This page records a search among 8 crystals of space group C2/m for a formation energy of -0.85 eV/atom (tolerance 0.08 eV/atom). Calculations were done one by one with PBE in SIESTA.

Earlier calculations already give the mean nearest-neighbour distance for all candidates. Here they are:

| candidate | mean nearest-neighbour distance (Å) |
|---|---|
| Al5NiCu4 | 2.4633 |
| Nb3WO8 | 2.0178 |
| Ca6InAu | 3.1791 |
| ZrW5N6 | 2.1006 |
| ZrNbCo4Si4 | 2.3551 |
| Li5NbO5 | 1.9861 |
| Sr2TaInN4 | 2.2965 |
| Zn2AlGa2InO8 | 1.9965 |

In earlier results for crystals of space group C2/m, the formation energy is mostly higher when the mean nearest-neighbour distance is larger. This trend guides the choice.

1. The first candidate is Al5NiCu4, and its formation energy comes out as -0.29 eV/atom.
2. Since the result is above the target, I picked Sr2TaInN4, with a smaller mean nearest-neighbour distance of 2.2965 Å. Its result is -0.88 eV/atom.

That is close enough to -0.85 eV/atom, so the search ends with this crystal.